The task is to find the thickness of a film with (11-20) faces at which HgCdTe2 (P3m1) has an ionisation energy of 5.858 eV, give or take 0.010 eV. We use HSE06 in VASP 6.6.1 and try one setting after another. The geometry of each crystal was taken from a previous relaxation, which used r2SCAN as its method. Only 4.6, 6.9, 9.2 and 11.5 Å are available as settings for the runs, and any answer must be chosen from among them.

To get started, we calculate at 6.9 Å and obtain 5.772 eV. That lies below the target, and one run alone cannot tell us the direction. A second run at 11.5 Å gives 5.617 eV. Moving that way took us further from the target, so we try 4.6 Å on the other side instead and get 5.857 eV. The result lies within the tolerance, which means the search is finished. Reaching 5.858 eV took three runs.